We wish to determine the pressure that brings the density of Rb2S (antifluorite) to 2.830 g/cm³, to within 0.020 g/cm³. The calculations are made in the chgnet package with CHGNet 0.3.0. The calculations can be carried out only at the following settings: 0, 1, 2 and 3 GPa.

Our starting point is 3 GPa, which gives 3.234 g/cm³. The value so far is too high. We know that pressure raises the density, so the next setting to try is 1 GPa. It gives 2.989 g/cm³. A linear estimate from the last two runs places the target near -0.3 GPa. The closest setting we can use is 0 GPa, and there the result is 2.822 g/cm³. The result meets the target of 2.830 g/cm³ within the tolerance, and no further runs are needed.